The task is to pick, from 9 crystals that contain aluminium, the one whose formation energy is −0.5337 eV/atom within 0.0300 eV/atom. We work through the candidates one by one, using PBEsol in VASP.

Earlier calculations give the mean nearest-neighbour distance for every candidate, as shown in the following table.

| candidate | mean nearest-neighbour distance (Å) |
|---|---|
| Al3NiCuRu (P3m1) | 2.51 |
| Al4GaAsP4 (I-4) | 2.38 |
| Al7Si7Ge2 (P3m1) | 2.41 |
| Sc3AlN4 (Pmmm) | 2.16 |
| AlIn4Sb3P2 (R3m) | 2.65 |
| Al3SbN2 (P3m1) | 2.04 |
| Al4P3N (Pm-3m) | 2.42 |
| Ti2NbAl5Co4 (Pm) | 2.53 |
| Ga3AlN4 (Pm) | 1.92 |

Among crystals that contain aluminium, earlier results show that the formation energy is mostly higher when the mean nearest-neighbour distance is larger. This guides our choice of candidate.

First up is Al4P3N, for which we obtain −0.2441 eV/atom. We are above the target, so we go to Al4GaAsP4, whose mean nearest-neighbour distance of 2.38 Å is smaller. This gives −0.5083 eV/atom. This crystal matches the target closely enough, and the search is complete.